The goal is an effective hole mass of 1.67 mₑ, within 0.08 mₑ. The candidates are 10 crystals of space group Cm that contain oxygen. We calculate them one after the other with PBEsol, using CP2K. The structures used here come from an earlier relaxation with r2SCAN, which is another method.

We already know the band gap of every candidate from earlier calculations:

```json
[
  {"candidate": "Zr3Hf3SN6O2", "band gap (eV)": 1.255},
  {"candidate": "ZrHfGe2O8", "band gap (eV)": 3.541},
  {"candidate": "ZrHfSi2O8", "band gap (eV)": 4.444},
  {"candidate": "TaVMoO8", "band gap (eV)": 1.002},
  {"candidate": "ZrHfTi2O8", "band gap (eV)": 2.659},
  {"candidate": "Pb4TeSO10", "band gap (eV)": 1.650},
  {"candidate": "Ta4Nb2O15", "band gap (eV)": 2.742},
  {"candidate": "ZrSi2GeO8", "band gap (eV)": 3.587},
  {"candidate": "ZrSi4Ge2SnO16", "band gap (eV)": 2.574},
  {"candidate": "Zr3Hf3S2N6O", "band gap (eV)": 1.205}
]
```

For crystals of space group Cm that contain oxygen, earlier results show that a larger band gap mostly goes with a larger effective hole mass. We use this to pick the next candidate.

First we calculate Pb4TeSO10. Its effective hole mass is 1.57 mₑ.

This is too low. So we pick a crystal with a larger band gap: ZrSi4Ge2SnO16, with 2.574 eV. It gives 1.51 mₑ.

ZrSi4Ge2SnO16 gives a result further from the target. This contradicts the rule of thumb. Other things besides the band gap matter. We keep searching. Since the value is below the target, a candidate with a larger band gap follows: ZrHfTi2O8, at 2.659 eV. Result: 1.71 mₑ.

So this crystal is the one we wanted. We stop.